**Finding the pressure that gives CaMoO3 (cubic perovskite) a chosen volume per atom**

For CaMoO3 (cubic perovskite), the task is to find the pressure at which the volume per atom equals 11.990 Å³ to within 0.030 Å³. The runs below are r2SCAN calculations done in VASP. The runs can only be made at the following settings: 0, 3, 6 and 12 GPa.

A first calculation at 0 GPa yields 12.150 Å³. At this point the value is too high. It is known that pressure lowers the volume per atom, so the search moves to 6 GPa. The result there is 11.821 Å³. Following a straight line through the last two points, the target should lie near 2.9 GPa. So the next run is at 3 GPa, the closest setting, and gives 11.979 Å³. Since this is close enough to 11.990 Å³, the search is complete.

All runs described so far are summarised below, in the order in which they were performed.

| pressure (GPa) | volume per atom (Å³) |
|---|---|
| 0 | 12.150 |
| 6 | 11.821 |
| 3 | 11.979 |